# Searching films with (010) faces for a target ionisation energy

Among 14 films with (010) faces, the crystal with an ionisation energy of 5.66 eV, within 0.10 eV, was searched for by calculating candidates individually with PBE in CP2K. Prior to these calculations, all structures were relaxed with LDA. The band gap of each candidate, as obtained in earlier calculations, appears in the table below.

| candidate | crystal structure | film | band gap (eV) |
|---|---|---|---|
| LiSbSe2(010) | Cm | 11.2 Å | 0.207 |
| TiO2(010) | Pbcn | 10.9 Å | 2.687 |
| MgZnO2(010) | Cm | 8.1 Å | 2.139 |
| Ga3AlN4(010) | Cm | 7.9 Å | 2.088 |
| PdPtSe2S2(010) | P2_1/c | 5.6 Å | 0.259 |
| TiSiO4(010) | Cmmm | 9.4 Å | 0.585 |
| TiZnMoO6(010) | Cm | 7.3 Å | 2.560 |
| Sb4Te3Se3(010) | Cm | 4.1 Å | 1.196 |
| Si2GeN4(010) | P2_1/m | 5.9 Å | 1.679 |
| Ta2O5(010) | Cmmm | 13.0 Å | 1.061 |
| NbAlO4(010) | Cmmm | 6.5 Å | 2.922 |
| ZrTi3O8(010) | Cmmm | 9.8 Å | 1.593 |
| K2PtS2(010) | Immm | 13.7 Å | 0.616 |
| Pt3Se4S2(010) | Cm | 3.7 Å | 0.206 |

Among films with (010) faces, earlier results show that a larger band gap generally goes with a higher ionisation energy. This trend guided the choice of candidates.

For the first candidate, Pt3Se4S2(010), the calculation gave 4.62 eV.

Since the value was too low, Ta2O5(010) was calculated next, its band gap of 1.061 eV being larger. The result was 5.53 eV.

A straight line through the last two results places the target at a band gap of about 1.183 eV. Of the remaining candidates, Sb4Te3Se3(010) (1.196 eV) comes closest, and it gave 4.48 eV.

Against expectation, Sb4Te3Se3(010) took the value further from the target. The band gap therefore does not determine the outcome on its own, and the search proceeded. With the result below the target, the search moved to MgZnO2(010), whose band gap is larger at 2.139 eV, and obtained 5.66 eV.

As the value lies within the tolerance, this is the crystal sought, found after four runs.